# Selecting from crystals that contain gallium by formation energy

This brief records a search among 10 crystals that contain gallium for a formation energy of −0.557 eV/atom (tolerance 0.020 eV/atom). Each candidate is calculated in turn with VASP 6.6.1 at the PBEsol level.

For each candidate, the mean nearest-neighbour distance has already been calculated. These values are as follows.

| candidate | structure | mean nearest-neighbour distance (Å) |
|---|---|---|
| Ga8As5P3 | P2 | 2.392 |
| AlGa7As8 | P-4m2 | 2.453 |
| Ga2In2Bi3Sb | Pm | 2.960 |
| Nb3Cr3Ga2 | R32 | 2.486 |
| GaInSbP | Pm | 2.506 |
| Ti2Ga | P6_3/mmc | 2.619 |
| Ga5Sb3As2 | R3m | 2.538 |
| AlGaAg2Se2S2 | P-4 | 2.380 |
| AlGa2InAsP3 | Imm2 | 2.395 |
| AlGa2InO6 | Pm | 1.889 |

For crystals that contain gallium, previous results indicate that the formation energy is mostly higher where the mean nearest-neighbour distance is larger. The choice of candidates is guided accordingly.

The first result, for Ga2In2Bi3Sb, is 0.028 eV/atom.

The result is too high, so a crystal with a smaller mean nearest-neighbour distance is taken next: Ti2Ga, with a mean nearest-neighbour distance of 2.619 Å. It gives −0.446 eV/atom.

A linear estimate places the target at a mean nearest-neighbour distance of about 2.539 Å. The closest remaining choice, Ga5Sb3As2 with 2.538 Å, returns −0.167 eV/atom.

The result for Ga5Sb3As2 moved away from the target, contrary to the rule of thumb, so mean nearest-neighbour distance is not all that matters. The search continues. Being too high, the last result points to a smaller mean nearest-neighbour distance. AlGaAg2Se2S2, with 2.380 Å, is calculated next and gives −0.560 eV/atom.

With this result inside the tolerance, the crystal is identified and the search stops.